We search for the strain along [0001] under uniaxial stress at which the volume per atom of InAlN2 (P3m1) reaches 13.472 Å³ within 0.020 Å³, computing each run with PET-OMat-S in UPET. Runs are possible only at -1.5, 0, +1.5 and +3 %, and the search therefore stays within this set.

We begin with a run at 0 %. It gives 13.264 Å³. The current value is too low. Since stretching a crystal usually gives it more volume, the search moves to +1.5 %, which gives 13.366 Å³. The last two runs define a line that meets the target at roughly +3.1 %. We take the nearest setting, +3 %, and get 13.475 Å³. The value falls within the tolerance. We stop the search.